The question addressed was which of 12 crystals that contain ruthenium attains a density of 8.2 g/cm³, within 0.2 g/cm³. The density was calculated successively for single candidates, using PBEsol with VASP 6.6.1. Known values of the mean atomic mass for the candidates are listed as follows.

```
candidate    structure  mean atomic mass (u)
PtRu            P4/nmm                 148.1
TiRuPb2O6       P4/mmm                  65.9
NbCo2Ru         P4/mmm                  78.0
TiIrRu2Si4          Pm                  69.3
Ni4RuSi10         R-3m                  41.1
Ti4Co4NiRu      P4/mmm                  58.7
Zr2NbRuN4         Cmmm                  54.1
Al4NiCuRhRu         Pm                  54.3
Ag2RhRu         P4/mmm                 104.9
RuP               Pnma                  66.0
Sr2TiRuO6         I4/m                  42.0
Pd3PtRu2Si3       Amm2                  89.0
```

In earlier results for crystals that contain ruthenium, candidates with a higher mean atomic mass mostly showed a higher density as well. The search is directed accordingly.

For Ni4RuSi10, calculated first, the result was 5.1 g/cm³. A result below the target was obtained, so TiIrRu2Si4 was selected, having a higher mean atomic mass of 69.3 u. The calculation gave 8.5 g/cm³. Drawing a straight line through the previous two results pointed to a mean atomic mass of about 66.8 u. Among those left, RuP (66.0 u) was closest. Its result was 8.3 g/cm³. This crystal is therefore the one that was sought, and the search is ended.